Finding the pressure that gives KNaH4N2 (Pm) a chosen lattice parameter b

The question: at which pressure does the lattice parameter b of KNaH4N2 (Pm) reach 3.58 Å, within 0.01 Å? Calculations with PET-OMat-S in UPET 0.3.1 answer it. Runs are available only at 0, 1.5, 3 and 4.5 GPa.

At 0 GPa, the first run yields 3.69 Å. So far the value is too high. We know that pressure usually shortens the lattice parameters. The search therefore moves to 3 GPa. The result is 3.50 Å. By a linear estimate, the target lies at about 1.7 GPa. The nearest setting available is 1.5 GPa, which yields 3.58 Å. The result is close enough to 3.58 Å. The search is complete after three runs.